We want the pressure at which the mean nearest-neighbour distance of TiGeO4 (Cmmm) reaches 1.912 Å, within 0.001 Å. PBEsol calculations in VASP answer this. We restrict the search to the settings we can compute, which are 0, 2.5, 5 and 7.5 GPa.

At 7.5 GPa the calculation gives 1.893 Å. Our current result is too low. Because pressure usually brings the atoms closer together, we choose 2.5 GPa next. That run gives 1.906 Å. We draw a straight line through the last two results. It hits the target near 0.2 GPa. We run at 0 GPa, the closest setting, and get 1.912 Å. This is close enough. We end the search here.